Selecting a crystal with a target effective electron mass from crystals of space group I4/mmm that contain chlorine

Among 14 crystals of space group I4/mmm that contain chlorine, the aim was to find one with an effective electron mass of 0.299 mₑ within 0.020 mₑ. The effective electron mass was calculated for one candidate at a time with PBEsol in VASP.

For each candidate, the band gap was already available from earlier calculations and is listed here.

```
candidate    band gap (eV)
K2Na2HCl3             3.83
Rb2CdCl4              3.15
Cs2CdCl4              3.14
Cs2Sn2BrCl5           0.40
Li2SnBr4Cl2           1.38
Cs2SnBr2Cl4           1.96
Cs2SnI4Cl2            0.36
K4IBr2Cl              3.81
Ag2SnBr4Cl2           0.89
K2CdCl4               3.22
Rb2SnBr2Cl4           1.85
Cd4CCl4               0.56
Li3Cl2F               6.05
Ca4CCl4               0.71
```

Among crystals of space group I4/mmm that contain chlorine, earlier results showed that the effective electron mass was mostly larger where the band gap was larger, and candidates were chosen accordingly.

Starting with Cs2Sn2BrCl5, we obtained 0.101 mₑ.

Since the value fell short of the target, the next candidate had a larger band gap. This was Li2SnBr4Cl2 (1.38 eV), which gave 0.301 mₑ.

This value agreed with the target of 0.299 mₑ within the tolerance, and the crystal was taken as the one sought.